# Finding a target ionisation energy among films that contain sulfur

The task is to find, among 13 films that contain sulfur, a crystal with an ionisation energy of 5.9 eV, give or take 0.1 eV. Calculations with PBE0@PBE, carried out in GPAW 26.7.0, are made for one candidate after another. The structures used here were not relaxed with the same method but had been relaxed beforehand with LDA.

Earlier calculations give the band gap of each candidate, and these values are listed in the table below.

\begin{tabular}{lrrr}
\hline
candidate & crystal structure & film & band gap (eV) \\
\hline
ZnCd2Te2S(010) & Imm2 & 8.6 Å & 2.5 \\
Si4SO7(110) & – & 12 Å, S at the surface & 5.2 \\
SiS2(110) & I-42d & 17.1 Å & 4.2 \\
ZnCdHgS3(010) & Imm2 & 5.9 Å & 3.1 \\
Ge3S2O4(101) & – & 7 Å, S at the surface & 2.6 \\
LiAgS(100) & Cmcm & 4.5 Å & 4.1 \\
Li2Bi2Se3S(100) & Imm2 & 11.2 Å & 2.0 \\
BaS(110) & rock salt & 17.8 Å & 3.4 \\
Ga2S3(010) & Cc & 6.3 Å & 3.8 \\
MgZn2S3(010) & Cc & 17.2 Å & 4.6 \\
NaAlSeS(11-20) & R3m & 9.0 Å & 3.6 \\
MgZn2SeS2(010) & – & 12 Å, Se at the surface & 4.1 \\
MgZn2TeS2(010) & – & 12 Å, Te at the surface & 2.8 \\
\hline
\end{tabular}

Earlier results for films that contain sulfur show that those with a larger band gap mostly have a higher ionisation energy as well. This trend guides the choice of which candidate to try next.

The search begins with MgZn2S3(010), which yields 7.2 eV. Because the last value is too high, the next candidate should have a smaller band gap. BaS(110), at 3.4 eV, is chosen and yields 4.9 eV. The linear estimate based on the two most recent results is a band gap of about 3.9 eV. Ga2S3(010) comes closest among the remaining crystals, at 3.8 eV, and gives 7.5 eV. A linear estimate from the last two results places the target at a band gap of roughly 3.6 eV. Among those left, NaAlSeS(11-20), with 3.6 eV, is nearest, and its result is 5.8 eV. Because this result meets the target of 5.9 eV within the tolerance, this crystal is the one the search was after.